For SiC (wurtzite), we look for the thickness of a hydrogen-capped film with (10-10) faces at which the electron affinity equals 2.246 eV within a tolerance of 0.020 eV. The answer is found by running PBE+D4 calculations in VASP at several settings. The geometries come from an earlier relaxation with PBEsol and were kept as they were for the present calculations. Runs can be carried out at 8, 10.7, 13.3 and 16 Å and at no other settings.

At 8 Å, the starting point, the calculation yields 2.038 eV.
The search began at one end of the settings, where the result turned out too low. Only one direction was left open after that, and the following run, at 10.7 Å, gave 2.236 eV.
This meets the target of 2.246 eV within the tolerance, and the search stopped after two runs in total.